# Pressure as a handle on the isotopically pure lattice thermal conductivity at 300 K of Li2O (antifluorite)

Here's a search for the pressure at which Li2O (antifluorite) has an isotopically pure lattice thermal conductivity at 300 K of 18.93 W/(m K) (tolerance 0.80 W/(m K)). All runs are PET-OMAD-S, done in UPET. We can only run at 0, 2, 4 and 8 GPa, which means the closest match among those is the best we can report.

The first run, at 2 GPa, gives 22.37 W/(m K). The value is above the target, but a single run doesn't show the direction. A second run at 0 GPa gives 18.57 W/(m K). This one is inside the tolerance, which ends the search. Interpolated between the runs, the setting for exactly 18.93 W/(m K) is about 0.19 GPa.